We look for a crystal among 10 crystals of space group Im-3m whose volume per atom is 12.908 Å³, to within 0.400 Å³. Each candidate is calculated in turn, using r2SCAN in VASP. Below, the candidates are listed with their known mean atomic mass.

```
candidate    mean atomic mass (u)
MnGa4                       66.77
Fe7Ru                       61.50
Au4Pt                      196.59
Al4RhIr3                    98.44
Si3Bi                       73.31
AgSe3                       86.20
LaSc3Al4O12                 28.68
Ca3Cd8                      92.68
Al4Co3Rh                    48.45
Y3Al4Ni                     54.17
```

Earlier results indicate a rule for crystals of space group Im-3m. Those with a higher mean atomic mass mostly show a larger volume per atom. The search relies on this rule.

First, MnGa4 is calculated. The result is 17.078 Å³. This is too high. A crystal with a lower mean atomic mass is next: LaSc3Al4O12, with 28.68 u. It gives 9.768 Å³. From a linear estimate through the last two points, the target lies at a mean atomic mass of about 45.04 u. Al4Co3Rh, at 48.45 u, comes closest and returns 11.815 Å³. The target is estimated at a mean atomic mass of about 59.01 u by a straight line through the last two points, and Fe7Ru, with 61.50 u, is the closest remaining choice. It gives 12.176 Å³. The search ends here without a match. The results so far and the search rule place the wanted crystal at a mean atomic mass between 61.50 u and 66.77 u. None of the untried candidates has a mean atomic mass in that range. The closest result was that of Fe7Ru, at 12.176 Å³.